The question is which of 10 crystals that contain aluminium has an elastic constant C11 of 66.56 GPa, within 9.00 GPa. I calculated the elastic constant C11 for one candidate at a time, with SevenNet-0 in SevenNet 0.13.0.

Earlier calculations give the formation energy of each candidate. Here they are:

```
candidate             formation energy (eV/atom)
Sc2AlInO6 (P-6m2)                          -2.85
Zr3AlIn2 (P4/mmm)                          -0.40
AlB4As4N (R3m)                             -0.23
CaLaAlO4 (I4mm)                            -3.22
Al3BiO6 (R3)                               -2.47
Y2AlInO6 (R3)                              -2.89
AlInSbN (R3m)                              -0.02
ZrAlMo4N6 (P-3m1)                          -0.65
AlTlAsP (P3m1)                             -0.16
Al2Ni (antifluorite)                       -0.52
```

Among crystals that contain aluminium, a higher formation energy mostly goes with a lower elastic constant C11. That is what earlier results show. It guided my choice here. Al2Ni came first. Its elastic constant C11 is 189.34 GPa. That is too high. So the next candidate has a higher formation energy: AlInSbN, at -0.02 eV/atom. It gives 65.31 GPa. With 65.31 GPa, AlInSbN is within the tolerance. The search ended after two runs.